We want to find the biaxial strain in the (110) plane at which Ba2ZrTiO6 (P4/mmm) has an in-plane stress of -3.5 GPa, within 0.7 GPa. The runs are done with rigid-ion Morse in LAMMPS 22 Jul 2025. Keep in mind that calculations are available only at -2, -1, +1 and +2 %, so the answer has to be one of these settings.

The first run, at -2 %, gives -7.3 GPa.

So far the result is too low. Recall that more stretching needs more tensile stress. Following that, we try +1 % next and obtain 3.2 GPa.

Drawing a straight line through the last two results, we expect the target at about -0.9 %. The nearest setting we can use is -1 %, and it gives -3.5 GPa.

This is within the tolerance, so the search stops here.